We are looking for a defect formation energy of 0.83 eV, within 0.10 eV, among 9 point defects in crystals that contain tantalum. The defect formation energy is calculated for one crystal at a time, with SevenNet-l3i5 in SevenNet 0.13.0.

From earlier calculations we already know the outward shift of the neighbours of every candidate:

```
candidate	crystal structure	defect	mean outward shift of neighbours (Å)
K3TaNb2O9	P4mm	Nb vacancy (site 2 of 2), cell of 29 atoms	0.113
Ta6CN2	P312	N vacancy (site 1 of 2), cell of 26 atoms	-0.006
TaWCN	Pmm2	Ta vacancy, cell of 31 atoms	0.069
TaNbW2	P2/m	Nb-on-W antisite, cell of 32 atoms	0.019
Ta2C	CdI2 type	C vacancy, cell of 26 atoms	-0.004
ScTaFeCo	P4mm	Co-on-Ta antisite, cell of 32 atoms	-0.061
ZrTaS4	–	S-on-Ta antisite, sheet, cell of 36 atoms	0.115
TaBiSN2	P-6m2	S vacancy (6-fold site), cell of 29 atoms	0.055
TaNbGa6	C2/m	Ga vacancy (next to 8 Ga, 1 Nb and 3 Ta), cell of 23 atoms	-0.067
```

To choose the next candidate, we use a trend from earlier results for point defects in crystals that contain tantalum: where the outward shift of the neighbours is larger, the defect formation energy is mostly higher too. Starting with the Ta vacancy in TaWCN, we get 2.45 eV. That's above the target. Next is the S vacancy in TaBiSN2, whose outward shift of the neighbours is smaller at 0.055 Å, and it gives 0.77 eV. This crystal meets the target, and we have found it after two runs.